Exercise: at which pressure does the volume per atom of Mg3H4Se5 (P-3m1) reach 16.22 Å³, within 0.10 Å³? We answer this with calculations using PET-OMat-S+D3(BJ) in UPET. Only the following settings can be computed: 0, 2, 4 and 6 GPa.

We start at 0 GPa. The result is 17.94 Å³. We have a value that is too high. It is known that pressure lowers the volume per atom. This points to 4 GPa as the next setting. That run gives 16.20 Å³. The result lies within the tolerance. We are done after two runs. If we interpolate between the runs, the value 16.22 Å³ lies at about 3.95 GPa.